Finding a crystal with the right change in volume per atom among cadmium-doped crystals that contain sulfur

Among 11 cadmium-doped crystals that contain sulfur, which one has a change in volume per atom of 1.6 %, within 0.2 %? We calculate the change in volume per atom one candidate at a time with r2SCAN+rVV10 in the unnamed plane-wave code. To start with, this is the distance to the site's neighbours of each candidate from earlier calculations:

| candidate | crystal structure | defect | mean distance to neighbours (Å) |
|---|---|---|---|
| Ga2S3 | Cc | Cd-doped, cell of 30 atoms | 2.4991 |
| ZnCu2GeS4 | I-42m | Cd-doped, cell of 40 atoms | 2.5146 |
| ZrS2 | CdI2 type | Cd-doped, cell of 27 atoms | 2.6826 |
| CuInS2 | P-4m2 | Cd-doped, cell of 32 atoms | 2.5139 |
| SnS2 | P6_3mc | Cd-doped, cell of 54 atoms | 2.6191 |
| GeSb4Te6S | P-3m1 | Cd-doped, cell of 48 atoms | 3.0377 |
| AgGaS2 | I-42d | Cd-doped, cell of 32 atoms | 2.4954 |
| Cu2ZnSnS4 | I-42m | Cd-doped, cell of 40 atoms | 2.5108 |
| Ga2In2Se3S | P3m1 | Cd-doped, cell of 32 atoms | 2.6477 |
| Mg2ZnSe2S | Cmc2_1 | Cd-doped, cell of 48 atoms | 2.5701 |
| Cu2AgPS4 | I-42m | Cd-doped, cell of 32 atoms | 2.5165 |

Among earlier results for cadmium-doped crystals that contain sulfur, those with a larger distance to the site's neighbours mostly have a smaller change in volume per atom, so that is what guides the choice here.

The first candidate is Cd-doped GeSb4Te6S, with a change in volume per atom of -1.2 %. The value is too low. The next choice is therefore Cd-doped ZrS2, which has a smaller distance to the site's neighbours of 2.6826 Å, and its result is -2.7 %. That went the wrong way: Cd-doped ZrS2 takes us further from the target, which shows the distance to the site's neighbours alone doesn't decide it. We keep going. Since that is too low, Cd-doped AgGaS2, with a smaller distance to the site's neighbours of 2.4954 Å, is next. Result: 1.5 %. So this is the crystal we were looking for.